A search was made for the share of P replaced by As at which the formation energy of Al3GaB2P6 (Cm) equals -0.345 eV/atom to within 0.009 eV/atom, using PBE as implemented in ABINIT. Calculations are available only at 0, 16.7, 66.7, 83.3 and 100 %, so the search is confined to these settings.

A first run at 100 % produces -0.155 eV/atom. With the first run placed at one end of the range of settings and its result too high, the remaining candidates all lay on one side, and the following run, at 66.7 %, gave -0.210 eV/atom. Since the change was in the right direction but too small, a run at 16.7 % follows, which gives -0.315 eV/atom. Drawing a straight line through the last two points suggests a setting of about 2 %. The calculation at 0 %, the nearest possible value, gives -0.339 eV/atom. This is close enough to the target of -0.345 eV/atom, and the search ended after four runs.